Finding the strain along [1-100] under uniaxial stress that gives MoS2 (P6_3/mmc) the wanted minimum direct gap

This entry tracks the search for the strain along [1-100] under uniaxial stress that brings the minimum direct gap of MoS2 (P6_3/mmc) to 2.264 eV, within 0.006 eV, using DD-r2SCANH calculations in VASP. For the structures, we relied on a prior relaxation with r2SCAN+D3(BJ). We only have calculations at -3, -2, -1 and 0 %, so those are the settings to choose from.

The search begins at 0 %, with a result of 2.146 eV. At the end of the range, the first run gave a value that is too low. That leaves settings on one side only. Next is −2 %, which gives 2.250 eV. Right direction, too small a step. A run further along, at −3 %, comes out at 2.280 eV. This search has no setting that works. The target of 2.264 eV sits between the results for −3 % and −2 %, which are next to each other among the available settings, and neither is close enough. Of the two, −2 % comes nearest with 2.250 eV. A linear interpolation gives about −2.5 % for the target.